We look among 13 crystals that contain oxygen for one with an elastic constant C11 of 43 GPa, within 10 GPa. The elastic constant C11 is calculated with MACE-MPA-0+D3(BJ) in MACE 0.3.16, one candidate after another.

Earlier calculations provide the formation energy of every candidate. These values are collected in the following table.

| candidate | structure | formation energy (eV/atom) |
|---|---|---|
| Li2TaNbO6 | R-3 | -2.784 |
| Ba2LaSbO6 | Fm-3m | -2.874 |
| BaSr2ZrTi2O9 | P-3m1 | -3.381 |
| LuScO3 | R32 | -3.827 |
| Na2NbNO6 | R32 | -1.497 |
| NaSbO3 | P4/mbm | -1.805 |
| AlAgPt3O8 | R3m | -0.930 |
| ZnSiO3 | R3m | -1.849 |
| SiGeO4 | I-4 | -2.389 |
| LaTaSiGeO8 | I-4m2 | -2.810 |
| LuTaSi2O8 | I-4 | -3.184 |
| KLiO2 | P6_3/mmc | -1.138 |
| ScAlO3 | R32 | -3.433 |

Among crystals that contain oxygen, a higher formation energy mostly goes with a lower elastic constant C11, as earlier results show. This tells us which candidates to try first.

1. The search opens with BaSr2ZrTi2O9, which gives 304 GPa.
2. The result lies above the target, and we therefore turn to a crystal with a higher formation energy: NaSbO3, whose formation energy is -1.805 eV/atom. It gives 232 GPa.
3. We are above the target, so a crystal with a higher formation energy comes next. For KLiO2, with -1.138 eV/atom, the value is 45 GPa.

This crystal therefore meets the target of 43 GPa within the tolerance, and the search ends after three runs.